### Picking one of the films that contain lead by its electron affinity

Out of 10 films that contain lead, we wanted the one whose electron affinity is 4.1 eV, give or take 0.1 eV. Each candidate was calculated in turn with LDA, using GPAW. For the crystal structures, a relaxation with another method, rev-vdW-DF2, was done first.

The table below lists the band gap for each candidate, as known from earlier calculations.

```
candidate	film	band gap (eV)
SnPb2Se3(110)	13 Å, Sn at the surface	0.701
PbSe(110)	13 Å, Pb at the surface	0.768
GePb2Se3(110)	13 Å, Ge at the surface	0.474
PbS(110)	8 Å, Pb at the surface	1.202
ZnPbS2(110)	8 Å, Zn at the surface	0.355
Pb2Cl3F(001)	9 Å, F at the surface	3.694
Pb2BrCl3(001)	9 Å, Br at the surface	2.982
GePbS2(110)	8 Å, Ge at the surface	0.761
PbCl2(001)	9 Å, Cl at the surface	3.216
PbSnS2(110)	8 Å, Sn at the surface	1.076
```

A helpful pattern from earlier work on films that contain lead is that those with a larger band gap mostly have a smaller electron affinity. We can use that to decide which candidate to try. I started with SnPb2Se3(110), which gives 4.5 eV. The result is above the target. I therefore moved to a crystal with a larger band gap, namely PbS(110) (1.202 eV), which gives 3.7 eV. Drawing a straight line through the last two points, the target should lie near a band gap of 0.952 eV. The closest remaining candidate is PbSnS2(110) at 1.076 eV, which gives 4.1 eV. This crystal is the answer, since its result is within the tolerance of the target.